Objective: find the thickness of a film with (11-20) faces at which the surface energy of TiMoN2 (P-6m2) reaches 2.05 J/m² within 0.01 J/m². Each run is a PBE calculation in VASP. Runs are available only at the following settings: 4.3, 5.8, 7.2 and 8.7 Å.

First run: setting 8.7 Å, result 1.96 J/m². First run: boundary setting, value too low. Consequently only one direction is open. The next run, with 7.2 Å, returns 2.02 J/m². The change was in the right direction but too small. Continuing to 5.8 Å gives 2.05 J/m². The search is terminated: the tolerance is satisfied after three runs.